Among 16 crystals of space group P-1, we looked for one with a volume per atom of 12.47 Å³, within 0.30 Å³. The volume per atom was calculated with PBE+U in VASP 6.6.1, candidate by candidate. For each candidate, the mean atomic mass was known in advance. The table gives it.

| candidate | mean atomic mass (u) |
|---|---|
| Mn4Fe3PtO12 | 38.7 |
| Li2Cr3CoO8 | 25.5 |
| Li3Mn4FeO8 | 26.5 |
| ZnFeF5 | 30.9 |
| NiBiAsO5 | 52.8 |
| MnAgAsO4 | 43.1 |
| Fe2CuSb2O8 | 42.1 |
| Na2CoMo2O8 | 32.7 |
| Rb2VI6O18 | 47.1 |
| Zn7FeGe4O16 | 37.9 |
| Mn2Cd3O5 | 52.7 |
| RbCrSi3O8 | 26.9 |
| Li6MnB4O10 | 14.3 |
| Cs4FeO3 | 79.4 |
| CaV3CoO10 | 27.5 |
| Na4NiTeO6 | 31.2 |

The choice followed earlier results for crystals of space group P-1. In these, the volume per atom was mostly larger where the mean atomic mass was higher. The search began with Li6MnB4O10, which gave 9.88 Å³. Too low. The next candidate needed a higher mean atomic mass. Li2Cr3CoO8 had 25.5 u and gave 10.07 Å³. The value fell short, so we moved to a higher mean atomic mass. Na2CoMo2O8, at 32.7 u, gave 12.37 Å³. This was the crystal we were looking for. The search stopped.